Task: find the strain along [100] under uniaxial stress at which the minimum optical phonon frequency of SiGeO4 (Cmmm) reaches 178.0 cm⁻¹, within 0.5 cm⁻¹. Calculations with PBEsol in VASP 6.6.1. Runs are available only at -1.5, -0.75, 0, +0.75 and +1.5 %.

First run at +1.5 % gives 186.0 cm⁻¹.

Result of the first run is above the target. That run already sat at the limit of the range, so the search can only move one way. 0 % gives 181.5 cm⁻¹.

A line through the last two results gives about -1.17 %. Nearest setting is -1.5 %, result 176.5 cm⁻¹.

From a linear fit to the last two runs, target near -1.05 %. Closest setting -0.75 % gives 179.1 cm⁻¹.

Neither -1.5 % nor -0.75 % gives a value within tolerance, although the target of 178.0 cm⁻¹ lies between the two results and no setting exists between them. -0.75 % is nearer, at 179.1 cm⁻¹. Interpolated setting for the target: about -1.07 %.